# Target minimum direct gap for BN (P6_3/mmc): a search over strain along [1-100] under uniaxial stress

At which strain along [1-100] under uniaxial stress does the minimum direct gap of BN (P6_3/mmc) come to 3.58 eV, within 0.01 eV? Calculations with rVV10, run in the unnamed plane-wave code, are used to settle this. Runs are possible only at the following settings: -1.5, -0.75, 0, +0.75 and +1.5 %.

Starting at -1.5 %, the workflow obtains 3.65 eV. With the starting setting at the edge of what is available and its result above the target, the search can only proceed in one direction. It moves to 0 %, where the calculation returns 3.61 eV. The direction of the last step was right but its size was too small, so +1.5 % is tried next and gives 3.55 eV. A straight line through the last two runs reaches the target at about +0.75 %. The nearest available setting is +0.75 %, which gives 3.58 eV. The result is within the tolerance, so the workflow accepts it and stops the search.